## Setting the density of BaFe2As2 (I4/mmm) by strain along [110] under uniaxial stress

Target: a density of 6.52 g/cm³ ± 0.01 g/cm³ for BaFe2As2 (I4/mmm). Setting varied: strain along [110] under uniaxial stress. Method: PET-OMat-S in UPET. Runs are available only at 0, +1, +2 and +3 %.

The first run, at +1 %, gives 6.56 g/cm³.

Because stretching a crystal usually lowers its density, a value that is too high calls for a move toward +2 %. That run gives 6.52 g/cm³.

The value falls inside the tolerance, and the search ends here.